The question is which strain along [010] under uniaxial stress brings the transverse strain of Y4AsClO4 (P2/m) to -0.14 % within 0.03 %. I calculate this with MACE-MPA-0+D3(BJ) in MACE. I could only run the calculations at -1, -0.5, +0.5 and +1 %.

The first run, at -0.5 %, gives 0.15 %. The value so far is too high. Since a crystal that is stretched in one direction usually shrinks across it, I moved to +1 %, which gave -0.29 %.

From a straight line through the last two points, the target should lie at about +0.49 %. The closest setting I can use is +0.5 %, and it gives -0.14 %. This is within the tolerance, so I stopped after three runs.